### Looking through crystals of space group Pm for the right formation energy

Target: a formation energy of -1.38 eV/atom, within 0.07 eV/atom, among 10 crystals of space group Pm. Each candidate is calculated separately with PBE in ABINIT 10.8.3. The table lists the mean nearest-neighbour distance of each candidate, known from previous calculations.

```
candidate   mean nearest-neighbour distance (Å)
ZrSi2GeO8                                 1.853
MgCdGe2O4                                 1.949
GaIn3N4                                   2.077
AlGaIn2N4                                 1.983
GaAl3N4                                   1.909
MgCdPb2O4                                 2.103
WSi2GeO8                                  1.828
ScAlGaBP4                                 2.211
Ga10SbAsP8                                2.398
AlGa2BP4                                  2.188
```

The choice leans on earlier results for crystals of space group Pm, where a larger mean nearest-neighbour distance has mostly meant a higher formation energy. I started with Ga10SbAsP8, which gives a formation energy of -0.36 eV/atom. Too high. Going to a smaller mean nearest-neighbour distance, I picked AlGa2BP4 (2.188 Å), which gives -0.32 eV/atom. Against the rule of thumb, AlGa2BP4 moved away from the target. Mean nearest-neighbour distance is a guide, not the whole story. To bring the value down, we go to a crystal with a smaller mean nearest-neighbour distance: MgCdGe2O4, at 1.949 Å. This gives -1.37 eV/atom. This result fits, so this crystal is the answer and the search ends.